**Finding the biaxial strain in the (001) plane that gives TaAs (I4_1md) its desired maximum zone-centre phonon frequency without LO shift**

Calculations with LDA, performed in Quantum ESPRESSO 7.5, are used to locate the biaxial strain in the (001) plane at which TaAs (I4_1md) has a maximum zone-centre phonon frequency without LO shift of 262.7 cm⁻¹, within 0.8 cm⁻¹. Calculations are available only at the following settings: -2.25, -1.5, -0.75 and 0 %.

At -2.25 %, the starting point, the calculation returns 278.8 cm⁻¹.

With the extreme setting of the first run giving too high a result, every remaining candidate lay on a single side of it. Of these, -1.5 % was tried next, and the calculation returned 273.2 cm⁻¹.

Drawing a straight line through the last two points places the target near -0.09 %. The run is made at 0 %, the nearest possible setting, and returns 262.9 cm⁻¹.

The value is acceptably close to 262.7 cm⁻¹, and no further runs are required.